**Exercise: tuning the minimum optical phonon frequency of Cu (hcp) through the biaxial strain in the (0001) plane**

Exercise: find the biaxial strain in the (0001) plane for which the minimum optical phonon frequency of Cu (hcp) equals 118 cm⁻¹ to within 1 cm⁻¹. We use PBEsol, as implemented in VASP 6.6.1. Only the settings -2, -1, 0, +1 and +2 % are available for the calculations.

The first run is at 0 %. It gives 108 cm⁻¹. That is too low. A single point does not show the trend. A run at -1 % gives 105 cm⁻¹.

The last step went the wrong way. We therefore try +1 %, on the other side. This gives 112 cm⁻¹. The linear estimate is +2.7 %. Of the available settings, +2 % is nearest. It yields 117 cm⁻¹. The tolerance is met. The search took four runs.

The table that follows repeats each run described above. The runs are given in the order in which they were made.

```
strain (%)  min. optical phonon at Γ (cm⁻¹)
0                                       108
-1                                      105
1                                       112
2                                       117
```